The aim is to find the biaxial strain in the (010) plane at which Zn2Sn2AsP3 (C2) has a minimum direct gap of 1.186 eV (within 0.010 eV), using GLLB-SC calculations carried out with GPAW 26.7.0. All crystal structures were relaxed beforehand with PBEsol. At -1, 0, +1 and +2 %, and at no other setting, runs could be performed.

The first run, at 0 %, gives 1.285 eV. With the result too high and no direction yet known, a second calculation at +1 % gives 1.183 eV. The search stops at +1 %, which gives 1.183 eV and so meets the target. Exactly 1.186 eV would correspond to about +0.97 %, as interpolation between the runs shows.